Matching a wanted band gap among crystals that contain lead

Which of 11 crystals that contain lead has a band gap of 2.16 eV, within 0.09 eV? We calculate the band gap for one candidate at a time, with PBE in GPAW 26.7.0. Past calculations have worked out the formation energy for each of these crystals. The table below collects them.

| candidate | structure | formation energy (eV/atom) |
|---|---|---|
| Si2Ge3Sn6Pb | C2 | 0.1040 |
| MnPbSe2 | I4_1/amd | −0.4149 |
| Mg5PbSe6 | P3m1 | −1.0986 |
| ScTaPd2Pb2 | R3m | −0.3004 |
| Ti2SnPbS6 | P4/mmm | −0.7217 |
| HgSnPb4Te6 | P-3m1 | −0.3095 |
| ZrCuPb2 | P4/nmm | −0.0415 |
| BaTi3Pb2O9 | P3m1 | −2.5366 |
| Ti2SnPb3O9 | Cm | −1.9839 |
| Hg3WPb3Sb2O14 | P321 | −1.0920 |
| HfZn2PbO6 | R3 | −1.7917 |

Earlier results for crystals that contain lead show a pattern. Those with a higher formation energy mostly have a smaller band gap. This guides the choice of the next candidate.

ZrCuPb2 comes first. It gives 0.00 eV.

That is too low. So the next crystal should have a lower formation energy. We pick Ti2SnPb3O9, with −1.9839 eV/atom. It gives 2.19 eV.

That matches the target of 2.16 eV. The search ends here, after two runs.